Finding a crystal with a given electron affinity among films with (111) faces

The aim is to find, among 8 films with (111) faces, one with an electron affinity of 4.065 eV, within a tolerance of 0.100 eV. The calculations use HSE06@PBE in GPAW and are done one candidate at a time. All crystal structures were first relaxed with LDA, and the calculations were then done on those structures. Earlier calculations give the band gap for every candidate, as shown in the following table.

```
candidate      crystal structure                    film  band gap (eV)
Ag6SeO2(111)                   –  8 Å, Se at the surface            2.0
K2S(111)            antifluorite                  16.6 Å            3.1
K2Se(111)           antifluorite                  12.9 Å            2.9
Ag6SO2(111)                    –   8 Å, S at the surface            2.1
CaF2(111)               fluorite                   9.2 Å            8.9
Cs2TeCl6(111)              Fm-3m                  17.4 Å            3.2
Ag2O(111)                      –   8 Å, O at the surface            1.5
Cs2GeCl6(111)              Fm-3m                  17.1 Å            3.5
```

We rely on a trend seen in earlier results for films with (111) faces. Those with a larger band gap mostly have a smaller electron affinity.

First we calculate K2S(111), which gives 0.892 eV.

Too low. Moving to a smaller band gap, the search takes Ag6SeO2(111), at 2.0 eV, which returns 4.139 eV.

This crystal meets the target of 4.065 eV, and the search stops after two runs.